The question for WSiGe (I4mm) is at which pressure its lattice parameter a reaches 3.2847 Å, within 0.0030 Å. We answer it with PET-OMat-S calculations in UPET. The calculations can only be run at the following settings: 0, 3, 6 and 12 GPa.

The first run, at 6 GPa, gives 3.2504 Å.

As pressure usually shortens the lattice parameters, and the present value is too low, the search moves towards 0 GPa. With this setting we obtain 3.2840 Å. This agrees with the target within the tolerance, which concludes the search.